## Screening crystals that contain lithium by elastic constant C11

The task is to find, among 9 crystals that contain lithium, one with an elastic constant C11 of 27.17 GPa ± 5.00 GPa. Candidates are calculated one by one with MACE-MPA-0 in MACE.

The table below gives the mean nearest-neighbour distance of each candidate, taken from earlier calculations.

```
candidate	structure	mean nearest-neighbour distance (Å)
BaLi4N2	I4_1/amd	2.10
LiTaO2	P6_3/mmc	2.14
Li6BrClO2	P4/mmm	2.13
Na3LiCl4	P-43m	2.55
NaLiBi2O6	R3	2.13
Sr4LiMg	I422	3.61
Li6PbO5	I4mm	1.99
Li16Nb2P8O	R-3	2.36
Li4MgRh2Pb	R3m	2.72
```

Earlier results on crystals that contain lithium give a trend. Where the mean nearest-neighbour distance is larger, the elastic constant C11 is mostly lower. The choice of candidate follows it.

First comes Li6BrClO2, with an elastic constant C11 of 99.30 GPa.

This is above the target. A candidate with a larger mean nearest-neighbour distance is needed, and Li16Nb2P8O (2.36 Å) is chosen. It gives 88.62 GPa.

The result lies above the target. Next is Li4MgRh2Pb, with a larger mean nearest-neighbour distance of 2.72 Å. It gives 98.10 GPa.

Li4MgRh2Pb moved the result the wrong way despite its mean nearest-neighbour distance. The mean nearest-neighbour distance does not decide everything. The search continues. To bring the value down, the next candidate is Sr4LiMg, with a larger mean nearest-neighbour distance of 3.61 Å. It gives 24.64 GPa.

This crystal meets the target of 27.17 GPa. The search stops here.